Among 12 crystals that contain silicon, one with a minimum direct gap of 4.383 eV, within 0.200 eV, is sought. Calculations use HSE06 in VASP, one candidate per run. All structures had been relaxed with PBEsol before these calculations.

Known mean atomic mass for all candidates is listed below.

```
candidate   structure  mean atomic mass (u)
HfSiO4          P-4m2                  45.1
Si3Ge4Sn         Amm2                  61.7
AlCuSi2O6        C2/c                  24.3
WSiGe          P3_212                  94.9
Tl2HgSiTe4      I-42m                 143.5
SiGeO4       I4_1/amd                  27.5
Si2Ge3SnN8         Pm                  36.1
Si7Ge            P3m1                  33.7
SiGe5P8            Pm                  45.6
HfSiO4          I-4m2                  45.1
SiGeN2O          P2_1                  28.9
Si5GeC6          P3m1                  23.8
```

The choice is guided by earlier results for crystals that contain silicon: where the mean atomic mass is higher, the minimum direct gap is mostly smaller.

First run: HfSiO4 (P-4m2), giving 4.119 eV.

The value is too low. Si2Ge3SnN8, whose mean atomic mass is lower at 36.1 u, gives 3.719 eV.

The result for Si2Ge3SnN8 moved away from the target, against the rule of thumb. Mean atomic mass is not the only factor. To raise the value, AlCuSi2O6 (mean atomic mass 24.3 u, so lower) is tried: 4.475 eV.

With this result inside the tolerance, this crystal is the answer. The search ends.